The goal was to find, among 12 crystals that contain tungsten, a crystal with a formation energy of -0.368 eV/atom, give or take 0.030 eV/atom. Candidates were calculated one by one with PBE in Quantum ESPRESSO.

Each candidate's mean atomic mass was already available and is listed below.

```
candidate        mean atomic mass (u)
Hf6W6Bi3Sb (R3)                   183
RbWN2F (P4/mmm)                    63
W3S8 (Cmmm)                        73
TiNiRuW (P4mm)                     98
VWC (Pmn2_1)                       82
AlWN2 (Imm2)                       60
NbW2 (Cmmm)                       154
ZrWN2 (P4/mmm)                     76
WMoO4 (Pc)                         57
Ta4W2CN5 (Pm)                      98
WMo (P2_1/m)                      140
Ni2W3 (I4/mmm)                    134
```

Earlier results for crystals that contain tungsten showed that those with a higher mean atomic mass mostly had a higher formation energy, and this guided the choice. The first candidate was Ni2W3, with a formation energy of 0.007 eV/atom. That was too high, so the next candidate had a lower mean atomic mass: TiNiRuW, with 98 u. It gave -0.155 eV/atom. With the result too high, the next pick was VWC, whose mean atomic mass was lower at 82 u. It gave -0.358 eV/atom. This was the crystal in question, since its value lay within the tolerance of the target.